## Finding the pressure that gives YSe (rock salt) a target Fermi velocity

The target here is a Fermi velocity of 8.602 ×10⁵ m/s for YSe (rock salt), accepted within 0.008 ×10⁵ m/s. Runs at different values of the pressure are calculated with PBEsol in VASP until one meets it. No run can be made at settings other than 0, 0.5, 1 and 1.5 GPa.

Starting at 0.5 GPa, the calculation returns 8.552 ×10⁵ m/s. The value so far is too low, but one run gives no direction. A second run at 1.5 GPa gives 8.654 ×10⁵ m/s. From the last two runs, a linear estimate puts the target at about 0.99 GPa. The run is made at 1 GPa, the nearest available setting, and gives 8.603 ×10⁵ m/s. This value matches 8.602 ×10⁵ m/s within the tolerance, which ends the search.

Here is the complete set of runs from this workflow, arranged by the order of execution.

```
pressure (GPa)  mean Fermi velocity (×10⁵ m/s)
0.5                                      8.552
1.5                                      8.654
1                                        8.603
```